The biaxial strain in the (001) plane at which SrAuSi3 (I4mm) reaches a target density

To find where the density of SrAuSi3 (I4mm) equals 6.35 g/cm³ within 0.01 g/cm³, we vary the biaxial strain in the (001) plane and calculate each setting with PET-OMAD-S in UPET 0.3.1. We compute this quantity only at 0, +0.75, +1.5 and +2.25 %.

The first run, at +0.75 %, gives 6.41 g/cm³. The value so far is too high. Since stretching a crystal usually lowers its density, the next run uses +1.5 %, which gives 6.35 g/cm³. This run satisfies the tolerance and completes the search.